To find the biaxial strain in the (001) plane at which the minimum direct gap of Mg3CdO4 (Pm-3m) comes to 2.683 eV, give or take 0.020 eV, I did a series of PBEsol runs in SIESTA. Runs are possible at -2, -1, 0, +1 and +2 % and at no other settings.

First run: -1 %, result 2.977 eV. The value is above the target. To see which direction lowers it, I ran -2 % next and got 3.058 eV. Drawing a straight line through the last two results puts the target near +2.6 %. So next is +2 %, giving 2.670 eV. The target of 2.683 eV is met within the tolerance, and the search stops.